A search among crystals of space group C2 for a chosen maximum zone-centre phonon frequency without LO shift

Here the question is which of 8 crystals of space group C2 reaches a maximum zone-centre phonon frequency without LO shift of 695.82 cm⁻¹, give or take 20.00 cm⁻¹. The maximum zone-centre phonon frequency without LO shift is computed for one candidate at a time, with PET-OMat-S in UPET.

The volume per atom of each candidate is known from earlier calculations and is listed in the table below.

| candidate | volume per atom (Å³) |
|---|---|
| Al2GaIn2N5 | 12.798 |
| Zr2Ti2Pt3Si5 | 16.343 |
| Zn7Cu3 | 13.590 |
| Al2GaIn5S8 | 24.770 |
| Ta3SiGe5 | 16.167 |
| In4CuAuSn4 | 25.076 |
| Fe3Ni3C2 | 9.885 |
| Mg3Zn3In4N8 | 14.226 |

For crystals of space group C2, earlier results suggest that the maximum zone-centre phonon frequency without LO shift is mostly lower where the volume per atom is larger. We use this as a guide. First, In4CuAuSn4 is calculated, with a result of 153.00 cm⁻¹. The value is too low. Al2GaIn2N5, whose volume per atom is smaller at 12.798 Å³, comes next and gives 684.42 cm⁻¹. This crystal meets the target within the tolerance, and no further candidates need to be checked.